### Locating a specified shear modulus among crystals that contain carbon

Among 11 crystals that contain carbon, one with a shear modulus of 139.5 GPa, within 6.0 GPa, is sought. Calculations use PET-OMat-S in UPET 0.3.1, one candidate per run. Candidate formation energies from earlier calculations are tabulated below.

| candidate | structure | formation energy (eV/atom) |
|---|---|---|
| Fe2TeC | Pmc2_1 | 0.44 |
| HfTiTa2Nb2C6 | P3m1 | -0.73 |
| HfTi2CN2 | P3m1 | -1.50 |
| Zr2Nb3C2N3 | R3m | -1.12 |
| Ta2Nb3V2C7 | R3m | -0.52 |
| GaMo2C | R3m | -0.15 |
| Ta2SiC | R-3m | -0.39 |
| PrCu3C2 | P6/mmm | 0.63 |
| TiTaCN | Pmm2 | -0.76 |
| HfAlWC | P-6m2 | -0.42 |
| Ta7NbC2N2 | Pm | -0.74 |

Within crystals that contain carbon, earlier results link a higher formation energy to a lower shear modulus in most cases. The selection relies on this.

The search starts with Ta7NbC2N2, which gives 104.6 GPa.

The result is below the target, so the next candidate has a lower formation energy: HfTi2CN2, at -1.50 eV/atom. It gives 163.4 GPa.

A straight line through the last two results places the target at a formation energy of about -1.19 eV/atom. Of the remaining candidates, Zr2Nb3C2N3 is nearest, at -1.12 eV/atom, and gives 139.4 GPa.

This crystal meets the target of 139.5 GPa within tolerance. The search ends after three runs.